# Dependence of the density of CdHg3I8 (Pmm2) on the share of I replaced by Br

At what share of I replaced by Br does the density of CdHg3I8 (Pmm2) come to 5.92 g/cm³, within 0.02 g/cm³? To find out, calculations were run with MACE-MPA-0+D3(BJ) in MACE. Calculations are available only at the settings 0, 37.5, 62.5, 75 and 100 %.

The first run, at 37.5 %, gives 5.82 g/cm³. Since the result is too low and its dependence on the setting is not yet known, a second calculation is made at 0 %, giving 5.93 g/cm³. Since this value is within the tolerance of the target value, no further runs are needed. If the results are interpolated, the setting that gives exactly 5.92 g/cm³ is about 3.4 %.